**Finding the pressure that gives Bi2TeO6 (Cmce) the wanted volume per atom**

At what pressure does Bi2TeO6 (Cmce) reach a volume per atom of 13.553 Å³, within 0.050 Å³? To find out, I run calculations with PET-OMat-S in UPET. For reference, the settings that can be run are 0, 3, 6 and 9 GPa. Values in between cannot be computed directly.

The first run, at 0 GPa, gives 13.931 Å³. The value so far is too high. Since pressure lowers the volume per atom, the next run moves to 6 GPa, which gives 13.248 Å³.

The straight line through the two latest points crosses the target at roughly 3.3 GPa. At 3 GPa, the nearest setting, the value is 13.569 Å³. This meets the target of 13.553 Å³ within the tolerance, which ends the search.

Below is the full list of these runs, in the order in which they were run.

| pressure (GPa) | volume per atom (Å³) |
|---|---|
| 0 | 13.931 |
| 6 | 13.248 |
| 3 | 13.569 |